**Selecting from crystals of space group Pm-3m that contain tellurium by effective hole mass**

Using PBEsol in VASP, the effective hole mass is calculated for candidates from 11 crystals of space group Pm-3m that contain tellurium in turn until one lies within 0.010 mₑ of 0.105 mₑ. Earlier calculations provide the band gap of all candidates. They are collected in the table below.

```json
[
  {"candidate": "Ba4TeS3", "band gap (eV)": 1.77},
  {"candidate": "Ca4Te3S", "band gap (eV)": 1.49},
  {"candidate": "Ca3PbTe4", "band gap (eV)": 1.21},
  {"candidate": "SrCa3Te4", "band gap (eV)": 1.40},
  {"candidate": "Sr4Te3S", "band gap (eV)": 1.67},
  {"candidate": "SrPb3Te4", "band gap (eV)": 0.80},
  {"candidate": "CaPb3Te4", "band gap (eV)": 0.73},
  {"candidate": "Mg4TeS3", "band gap (eV)": 1.76},
  {"candidate": "Ca3SnTe4", "band gap (eV)": 0.44},
  {"candidate": "Ba3PbTe4", "band gap (eV)": 1.13},
  {"candidate": "Sr3PbTe4", "band gap (eV)": 1.31}
]
```

For crystals of space group Pm-3m that contain tellurium, earlier results link a larger band gap with a larger effective hole mass in most cases. Candidates are picked on that basis.

The first candidate is Ca4Te3S, with an effective hole mass of 0.320 mₑ. Above target. Next is SrPb3Te4, chosen for its smaller band gap (0.80 eV), with the result 0.124 mₑ. Fitting a straight line to the last two points gives a target band gap near 0.73 eV. CaPb3Te4, with 0.73 eV, is the nearest candidate left and gives 0.110 mₑ. The result matches the target of 0.105 mₑ within the tolerance, so this crystal is the one sought.